## The longitudinal speed of sound of crystals that contain manganese: picking a crystal that meets a target

The task: among 14 crystals that contain manganese, find one with a longitudinal speed of sound of 6.5 km/s, give or take 0.1 km/s. Each candidate is calculated separately with PET-OMat-S, using UPET.

For every candidate the mean atomic mass is already known. Here it is:

```
candidate	mean atomic mass (u)
Mn2PbSb (P-6m2)	109.71
MnNiP2 (P-3m1)	43.89
MnZn2CdO4 (P3m1)	45.26
MnFeCo6Si8 (R3)	43.07
MnFePd2 (P4/mmm)	80.91
MnNiPd2 (Pmm2)	81.62
MnFePt2 (Pmmm)	125.24
MnFeCo3Pd3 (P4mm)	75.86
Mn2ZnAg (P4/mmm)	70.78
Mn2Fe3Pt3 (Pmm2)	107.83
Mn2Ni5Pt (Pmmm)	74.80
Mn4Co2SiGe (P-4m2)	54.79
MnFe3Ni2Pd2 (P4mm)	69.09
MnCoNi3Pt3 (P-4m2)	109.40
```

This trend holds for crystals that contain manganese in earlier results: a higher mean atomic mass mostly comes with a lower longitudinal speed of sound. It helps us decide which candidate to try. Starting with Mn2Ni5Pt, we get 5.3 km/s. Being below the target, the result points to a lower mean atomic mass. For MnZn2CdO4 (mean atomic mass 45.26 u), the calculation gave 5.3 km/s. Since the result is too low, MnFeCo6Si8 comes next. Its mean atomic mass of 43.07 u is lower. The calculation gives 7.5 km/s. Since the result exceeds the target, the next candidate has a higher mean atomic mass. This is MnNiP2 (43.89 u), which gives 6.5 km/s. This crystal meets the target, and we have found it after four runs.